### Matching a target band gap across crystals of space group C2/m

We search 12 crystals of space group C2/m for one with a band gap of 3.516 eV, within 0.200 eV, and calculate each candidate in turn with r2SCAN in VASP. The crystal structures used here are relaxed beforehand with PBEsol.

The known mean atomic mass of every candidate appears in the following table.

| candidate | mean atomic mass (u) |
|---|---|
| Al2Ga2SnO8 | 34 |
| In4GeO8 | 51 |
| Sr2MgTeO6 | 42 |
| Sr2NiTeO6 | 46 |
| In2Te | 119 |
| HfTi2NbO8 | 41 |
| Ru3PbO8 | 53 |
| KCrO2 | 31 |
| AuSe | 138 |
| Li2AlGaO4 | 22 |
| BaNi2As2 | 81 |
| Zr3HfO8 | 48 |

Earlier results for crystals of space group C2/m show that those with a higher mean atomic mass mostly have a smaller band gap. We use this to guide the choice.

1. The first candidate is In2Te, and its band gap comes out as 0.000 eV.
2. Too low, so we pick Ru3PbO8, with a lower mean atomic mass of 53 u, and get 0.000 eV.
3. The result is too low. Next comes Li2AlGaO4, whose mean atomic mass is lower at 22 u, and it yields 5.583 eV.
4. From the last two points, a straight line gave about 33 u for the mean atomic mass at the target. Al2Ga2SnO8, with 34 u, was nearest among those left and gave 3.402 eV.

The search therefore ends with this crystal as the one we are looking for.